Search over thickness of a film with (100) faces for Pb3O4 (Pbam), target minimum direct gap 1.461 eV within 0.020 eV, using PBEsol in the unnamed code. Settings other than 6.8, 10.2, 13.6 and 17 Å cannot be run.

At 10.2 Å the result is 1.506 eV. The value is above target. One run does not show which way to go, so 13.6 Å is tried next, giving 1.462 eV. This is within tolerance, and the search ends after two runs.